The target was a density of 8.00 g/cm³, with a tolerance of 0.30 g/cm³, and the candidates were 10 crystals of space group Pm-3. Each run used PBE in VASP and covered a single candidate.

We already had the mean atomic mass for all candidates, as shown in the table.

```
candidate  mean atomic mass (u)
Ta6SnSb                   165.8
Nb6GaPb                   104.3
Ta6GaPb                   170.3
V6PtSi                     66.1
Lu6InAu                   170.2
V6GaPb                     72.8
V6NiCu                     53.5
Mo6SnPb                   112.7
GaMo6As                    90.0
Ti6ZnNi                    51.4
```

For crystals of space group Pm-3, earlier results indicated that a higher mean atomic mass mostly went with a higher density. We used this to choose among the candidates.

Starting with Nb6GaPb, we found a density of 9.43 g/cm³.

The last value exceeded the target, so GaMo6As, with its lower mean atomic mass of 90.0 u, was calculated next, giving 9.80 g/cm³.

Against expectation, GaMo6As took the result further from the target. This showed that more than mean atomic mass was involved, and the search continued. Since the last result was too high, a candidate with a lower mean atomic mass was taken. For V6PtSi (66.1 u), 8.14 g/cm³ was obtained.

With the value inside the tolerance around the target of 8.00 g/cm³, this crystal was the answer, found after three runs.